Objective: a density of 5.832 g/cm³ ± 0.200 g/cm³ among 10 crystals that contain niobium. Method: HSE06 in the unnamed plane-wave code, one candidate per run. The mean atomic mass is already known for all candidates and is listed as follows.

```
candidate        mean atomic mass (u)
CsNbO3 (P4mm)                   54.76
RbNbO3 (R3m)                    45.27
Nb3Sn (Pm-3n)                   99.36
Li2TaNbSe6 (R3)                 76.16
TiNbAlC (P-3m1)                 44.94
Zr3NbN4 (Pm-3m)                 52.83
Nb3In (P4/mmm)                  98.38
TiNbSi (P-62m)                  56.29
TaNbSi (Fmmm)                  100.65
Nb4W5 (P-3m1)                  143.42
```

Among crystals that contain niobium, a higher mean atomic mass has mostly gone with a higher density in earlier results, and the search uses this to choose the next candidate. Starting with CsNbO3, the calculated density is 5.024 g/cm³. Since the result is below target, TiNbSi is chosen for its higher mean atomic mass of 56.29 u. It gives 5.969 g/cm³. This is the crystal that was looked for, and the search ends.